**Which share of N replaced by P brings GaN (zinc blende) to the wanted lattice parameter a**

At which share of N replaced by P does GaN (zinc blende) reach a lattice parameter a of 5.444 Å, within 0.050 Å? I worked this out with PET-MAD-S 1.6+D3(BJ) calculations in UPET. Runs are possible at 0, 25, 62.5, 75 and 100 % and at no setting in between.

I started at 25 %, which gave 4.731 Å. Too low, but with only one run I couldn't tell which way to move. A second run at 62.5 % gave 5.083 Å.

Still short of the target after a step the right way, I tried 100 %, which gave 5.421 Å. This lands close enough to the target of 5.444 Å, and the search ended after three runs.